Screening crystals that contain bismuth by density

Goal: a density of 6.66 g/cm³, to within 0.10 g/cm³. The candidates are 16 crystals that contain bismuth. PET-MAD-S 1.6 calculations in UPET are run for one at a time.

We already have the mean atomic mass for all candidates:

```
candidate	structure	mean atomic mass (u)
Ga3InBiAs3	Amm2	94.7
Al2InBi3	P3m1	132.6
KSnBi	P6_3mc	122.3
Ga2InBi2P	P3m1	117.2
TaNb3Bi2As2	Cm	128.4
InBBi2	R3m	135.9
AlGaBi2	P3m1	128.7
Cu4BiAs3S4	Pm	68.0
Al3GaBi2SbP	Cm	90.2
Ti4AlBiC2	P-6m2	56.4
Cs2CuBiCl6	Fm-3m	75.1
SrCaCd4Bi4	P2/m	141.3
Mg2CdBi2	P-3m1	115.8
Ga4BiP3	P-43m	72.6
Cs3Bi2Br9	P-3m1	109.7
Hg2GeSnBi3P	P1	156.3
```

The choice is guided by earlier results. In crystals that contain bismuth, a higher mean atomic mass mostly comes with a higher density. Candidate one is TaNb3Bi2As2. Its calculated density is 10.61 g/cm³. Too high. We move to a lower mean atomic mass and pick Ti4AlBiC2 (56.4 u). The result is 6.26 g/cm³. By a straight line through the last two points, the target needs a mean atomic mass near 63.0 u. Cu4BiAs3S4 is closest, at 68.0 u, and gives 5.53 g/cm³. Cu4BiAs3S4 did not follow the trend. Its result lies further from the target. Clearly mean atomic mass is only part of the picture. The search goes on. Being too low, this calls for a candidate with a mean atomic mass that is higher. Al3GaBi2SbP, at 90.2 u, gives 5.33 g/cm³. For Al3GaBi2SbP, the value went the wrong way. So mean atomic mass alone does not decide the result. We continue. Since the result falls short of the target, I choose Mg2CdBi2, with a higher mean atomic mass of 115.8 u. It yields 6.72 g/cm³. That is close enough to 6.66 g/cm³. The search ends after five runs.